Which of 12 crystals that contain boron has a Debye temperature of 189.1 K, within 40.0 K? The Debye temperature is calculated with PBEsol in the unnamed plane-wave code, one candidate at a time.

Each candidate's mean atomic mass is known beforehand and is shown in the following table.

\begin{tabular}{lr}
\hline
candidate & mean atomic mass (u) \\
\hline
B4PN3 (P-43m) & 14.5 \\
ZrHfSiB (P4/mmm) & 77.2 \\
B2PN (Cm) & 16.7 \\
Pb3BPO3 (P6\_3/mmc) & 88.9 \\
Co5B2 (C2/c) & 45.2 \\
Al2GaInB2Sb6 (C2) & 82.6 \\
AlB2Sb3 (C222\_1) & 69.0 \\
NaMgBO3 (C2/c) & 17.7 \\
Ga7BP8 (Pm) & 46.7 \\
LaCd2Ru2B (P4/mmm) & 96.1 \\
Ga3BSb3N (Cm) & 74.9 \\
Ta8B3C (P422) & 124.3 \\
\hline
\end{tabular}

Since earlier results for crystals that contain boron show that those with a higher mean atomic mass mostly have a lower Debye temperature, the mean atomic mass of each candidate offered a guide to where its Debye temperature would lie.

For the first candidate, Al2GaInB2Sb6, the calculated Debye temperature is 273.3 K. This is too high, so a crystal with a higher mean atomic mass is next: Pb3BPO3, whose mean atomic mass is 88.9 u. It gives 216.9 K. This matches the target of 189.1 K, so the search stops with this crystal.